I want to know at what number of layers the minimum direct gap of MoTe2 (P6_3/mmc) comes to 1.108 eV, within 0.004 eV, and I determine this from LDA calculations run in CP2K. My runs are limited to 1, 2, 3 and 4 layers.

My first setting was 1 layer, which gives 1.161 eV. The first run was at the end of the setting range, and its value was too high. With only one direction left, I moved to 3 layers, which gave 1.086 eV.

The runs at 1 layer and 3 layers bracket the target. The next run, at 2 layers, gives 1.109 eV. This is close enough to the target of 1.108 eV, and the search ends after three runs.